# Ti2SiGe (Pmmm): setting the mean nearest-neighbour distance by biaxial strain in the (001) plane

At which biaxial strain in the (001) plane does Ti2SiGe (Pmmm) reach a mean nearest-neighbour distance of 2.537 Å, to within 0.008 Å? This is settled by PET-MAD-S 1.6 calculations run in UPET 0.3.1. Only -3, -1.5, 0, +1.5 and +3 % are available as settings for the runs.

A first run is made at 0 % and gives 2.618 Å. Current result is too high, and stretching a crystal usually moves its atoms apart. That points to -1.5 %, which comes out at 2.579 Å. The target should fall at about -3.1 %, going by a straight line through the last two runs. -3 % is the nearest available choice and gives 2.540 Å. This meets the tolerance. Search finished.